This section describes how I searched for the biaxial strain in the (0001) plane at which the minimum direct gap of AlGaIn2O6 (P-6m2) equals 2.251 eV within 0.010 eV, with calculations at the PBEsol level in Quantum ESPRESSO. Only -2.25, -1.5, -0.75 and 0 % can be used as settings.

The first run, at -1.5 %, gives 2.291 eV.

The first result exceeds the target. To find out which way to go, I made a second run at 0 % and obtained 2.169 eV.

A linear estimate from the last two points gives about -1.01 %, so I chose the nearest available setting, -0.75 %. This yields 2.228 eV.

The search ends without a setting inside the tolerance. Settings -1.5 % and -0.75 % are neighbours and bracket the target of 2.251 eV, yet both miss it. I report -0.75 % as the closest, giving 2.228 eV, and a linear interpolation between -1.5 % and -0.75 % places the target at roughly -1.02 %.